# Finding the right share of Ni replaced by Pt for the maximum zone-centre vibration frequency of CoNi3 (Cu3Au type)

Our aim was to tune the share of Ni replaced by Pt until the maximum zone-centre vibration frequency of CoNi3 (Cu3Au type) came within 6.00 cm⁻¹ of 212.79 cm⁻¹. All runs were done in LAMMPS with EAM. Only the settings 0, 16.7, 66.7, 83.3 and 100 % were possible for the runs.

The run at 0 % comes out at 321.17 cm⁻¹. The value from the first run, at the extreme setting, was too high. With only one direction left to go, we moved on to 66.7 %. This run gave 245.13 cm⁻¹. Drawing a straight line through the last two results puts the target near 95 %, so we ran the closest available setting, 100 %, and got 209.85 cm⁻¹. That is within the tolerance, so the search stops here.

The table below lists all the runs described above, in the order in which they were made.

| share replaced (%) | max. vibration at Γ (cm⁻¹) |
|---|---|
| 0 | 321.17 |
| 66.7 | 245.13 |
| 100 | 209.85 |